At which biaxial strain in the (0001) plane does the density of Ga2AsP (R3m) come to 4.78 g/cm³, within 0.01 g/cm³? Calculations with PBEsol in VASP answer this. Runs are possible at -1, 0, +1 and +2 % and at no other setting.

Starting at -1 %, the calculation gives 4.85 g/cm³.

The value so far is too high. Since stretching a crystal usually lowers its density, the next run moves to 0 %, which gives 4.77 g/cm³.

That result is close enough to 4.78 g/cm³, and the search stops.